Question: at which pressure does the minimum direct gap of BaCaW2O8 (I-4) reach 4.54 eV, within 0.01 eV? I answer it with r2SCAN calculations in VASP. Runs are possible at 0, 5, 10 and 15 GPa only, so I have to work with those points.

I start at 5 GPa, which gives 4.65 eV. That is too high, and one run does not tell me which way to move, so I try 15 GPa next. It gives 4.54 eV. Close enough to 4.54 eV. I stop the search after two runs.